### Finding a target shear modulus among crystals of space group I-4m2 that contain arsenic

You wanted to know which of the 9 crystals of space group I-4m2 that contain arsenic has a shear modulus of 28.1 GPa, within 0.7 GPa. Since the shear modulus has to be calculated for one candidate at a time, I ran them one after another with PET-OMAD-S in UPET 0.3.1.

The following table gives the formation energy of all the candidates, as found in earlier calculations.

| candidate | formation energy (eV/atom) |
|---|---|
| Al2GaSb2As | -0.2003 |
| Ga3AsP2 | -0.3672 |
| Al3AsP2 | -0.5186 |
| AlGa2AsP2 | -0.4208 |
| In5Sb3As2 | -0.1089 |
| GaIn2As3 | -0.2193 |
| In7SbAs6 | -0.1727 |
| Al2GaSbAs2 | -0.2628 |
| In3AsP2 | -0.1983 |

In earlier results for crystals of space group I-4m2 that contain arsenic, the ones with a higher formation energy mostly have a lower shear modulus, so I picked candidates with that in mind.

To begin with I took Ga3AsP2, which gave 42.6 GPa.

This was too high, which called for a higher formation energy. I chose In7SbAs6 at -0.1727 eV/atom, and the result was 23.7 GPa.

A linear estimate from the last two results gives a formation energy of roughly -0.2180 eV/atom, so I took GaIn2As3, the nearest of those left at -0.2193 eV/atom, and got 27.7 GPa.

That matches 28.1 GPa, so this crystal is the one the search was after.